### Which of the silver-doped crystals comes closest to the target change in volume per atom

Which of 12 silver-doped crystals has a change in volume per atom of -0.85 %, within 0.10 %? To answer this, we calculated the change in volume per atom of the candidates one at a time, with PET-OMat-S in UPET 0.3.1. The distance to the site's neighbours of each candidate is known from earlier calculations and is listed in the table below.

| candidate | crystal structure | defect | mean distance to neighbours (Å) |
|---|---|---|---|
| MgSe | zinc blende | Ag-doped, cell of 54 atoms | 2.67 |
| Li2AuGe | F-43m | Ag-doped, cell of 32 atoms | 2.72 |
| Mg4AlSb | R-3m | Ag-doped, cell of 24 atoms | 3.14 |
| SrCu2Sb2 | Cmme | Ag-doped, cell of 30 atoms | 2.84 |
| Cu3AsS4 | P-43m | Ag-doped, cell of 32 atoms | 2.49 |
| Ni | fcc | Ag-doped, cell of 27 atoms | 2.55 |
| MoP2 | Cmc2_1 | Ag-doped, cell of 36 atoms | 2.62 |
| TiZnO3 | R-3 | Ag-doped, cell of 40 atoms | 2.32 |
| CaSO4 | Cmcm | Ag-doped, cell of 48 atoms | 2.61 |
| SiGe3O8 | Cmmm | Ag-doped, cell of 48 atoms | 2.04 |
| Al2Cu | I4/mcm | Ag-doped, cell of 24 atoms | 2.66 |
| MgZn2O3 | P3m1 | Ag-doped, cell of 48 atoms | 2.25 |

For silver-doped crystals, previous results indicate that the change in volume per atom tends to be smaller where the distance to the site's neighbours is larger, and the choice of the next candidate followed this trend.

The search opened with Ag-doped MgSe, which gave 0.31 %. With the value above the target, we moved to Ag-doped SrCu2Sb2, whose distance to the site's neighbours of 2.84 Å is larger, and found 1.61 %. Contrary to the trend we had relied on, Ag-doped SrCu2Sb2 moved the result away from the target, which tells us that more than the distance to the site's neighbours is at work. We went on with the search. Since the value lay above the target, the next candidate was Ag-doped Mg4AlSb, which has a larger distance to the site's neighbours of 3.14 Å, and its calculation returned -0.85 %. The search therefore stopped with this crystal as the one being looked for.